At which strain along [001] under uniaxial stress does the volume per atom of Ga2HgSe4 (I-4) reach 27.43 Å³, to within 0.01 Å³? Calculations with PET-OMat-S in UPET can answer that. The calculations can only be run at a fixed set of settings: 0, +1, +2 and +3 %.

At +1 %, the starting point, the result is 27.28 Å³. The result so far is too low, and physics points the way: stretching a crystal usually gives it more volume. Moving accordingly to +3 % gives 27.42 Å³. This lands close enough to the target of 27.43 Å³, and the search stops there.